I want the share of Sn replaced by C at which Si3Sn (P3m1) has a density of 3.199 g/cm³, to within 0.030 g/cm³. To find it, I run GFN1-xTB calculations in tblite. For the calculations, I am limited to 0, 25, 50 and 75 %.

At 25 % I obtain 3.441 g/cm³.
Since the result is too high and a single run shows no direction, I add a run at 0 %. It yields 3.493 g/cm³.
The direction was wrong, so my next run is at 50 %, on the opposite side, giving 3.182 g/cm³.
The result lies within the tolerance, and I end the search.
Interpolating between the runs, I would expect exactly 3.199 g/cm³ at about 48.4 %.